### Finding the pressure at which Zn4TeS3 (Cm) attains a chosen minimum direct gap

This section concerns the pressure needed for the minimum direct gap of Zn4TeS3 (Cm) to reach 1.00 eV, within a tolerance of 0.01 eV. I ran PBE+D3(BJ) calculations in CP2K at successive settings. Calculations can be carried out only at the following settings: 0, 4, 6 and 8 GPa.

The initial calculation at 0 GPa resulted in 0.84 eV. My first run, at an end of the range of settings, fell short of the target. With every remaining setting on one side of it, I continued with 6 GPa and obtained 1.00 eV. With this value inside the tolerance, I stopped the search after two runs in total.